The question addressed here is at which strain along [11-20] under uniaxial stress the transverse strain of GaIn3As3P (R3m) comes to -0.452 %, allowing a deviation of 0.080 %. Calculations with PBEsol, run in VASP 6.6.1, are used to answer it. The settings available for runs are -3, -1.5, +1.5 and +3 %, and each run uses exactly one of them.

Starting at +3 %, the value obtained is -0.850 %.

The value so far was too low, and since a crystal that is stretched in one direction usually shrinks across it, the search moved to -1.5 %, which gave 0.420 %.

According to a linear estimate based on the last two runs, the target is reached at about +1.6 %. The nearest available setting is +1.5 %, where the result is -0.425 %.

As this lies within the tolerance of the target, the search ended at this point.